# Tuning the mean nearest-neighbour distance of HfSi (Pnma) by varying the thickness of a film with (100) faces

For HfSi (Pnma), the thickness of a film with (100) faces was varied to bring the mean nearest-neighbour distance to 2.5457 Å, within 0.0010 Å. Each run was an r2SCAN calculation in VASP 6.6.1. For this question, the available settings were 3.4, 6.8, 10.2 and 13.7 Å, and each run used one of these values.

The first run, at 3.4 Å, gave 2.5253 Å. Since the first run had been at the end of the available settings and its value was too low, the remaining candidates all lay on one side. Running 6.8 Å next gave 2.5276 Å.

The change went the right way but fell short of the target, so I went further, to 10.2 Å. It gave 2.5451 Å. This was within the tolerance of the target, so the search ended.